# Finding a target volume per atom among crystals that contain platinum

The task is to find, among 12 crystals that contain platinum, one whose volume per atom is 14.50 Å³ within 0.20 Å³. The volume per atom comes from PBEsol calculations in VASP 6.6.1, run for one candidate at a time. For each candidate the mean atomic mass is already available, as listed here.

```
candidate         mean atomic mass (u)
Nb3AlPtW3 (R3)                     132
MnFePt6 (Fm-3m)                    160
TaAlPt2 (P4/mmm)                   150
Fe2NiPt (Pmm2)                      91
NbPt6Mo (P-6m2)                    170
VNiPt (P4/nmm)                     102
Fe6NiPtB8 (C2)                      42
Nb6InPt (P-4m2)                    108
FeCoNiPt (Cm)                       92
TaPtSi (Pnma)                      135
AlPtW6 (Pm-3)                      166
FeNi6Pt (Pmm2)                      75
```

For crystals that contain platinum, earlier results link a higher mean atomic mass to a larger volume per atom in most cases. This is used to pick the next candidate.

1. For Nb6InPt, the first candidate, the result is 17.49 Å³.
2. That is too high, so the next pick has a lower mean atomic mass: FeNi6Pt, with 75 u. It gives 11.15 Å³.
3. A straight line through the last two results puts the target at a mean atomic mass of about 92 u. Of the remaining candidates, FeCoNiPt comes closest with 92 u, and it gives 11.93 Å³.
4. Too low. The next candidate is VNiPt, whose mean atomic mass is higher at 102 u, and it gives 14.46 Å³.

That is within the tolerance, so this crystal is the one being looked for.